How to find the biaxial strain in the (11-20) plane that gives SiGe (P-3m1) a wanted maximum zone-centre phonon frequency without LO shift

Our question is simple to state: what biaxial strain in the (11-20) plane brings the maximum zone-centre phonon frequency without LO shift of SiGe (P-3m1) to 490.8 cm⁻¹, to within 0.8 cm⁻¹? Calculations with Tersoff in LAMMPS will tell us. Runs are available at 0, +0.8, +1.6 and +2.4 % and at no other settings.

The first run, at 0 %, gives 506.2 cm⁻¹.

The value from the first run, made at the end of the range, is too high. The remaining settings all lie on one side, so +1.6 % comes next. It yields 496.1 cm⁻¹.

From a linear estimate through the last two runs we get about +2.44 %, so we run at the nearest available setting, +2.4 %. It gives 491.1 cm⁻¹.

This is within the tolerance of the target, so the search ends here after three runs.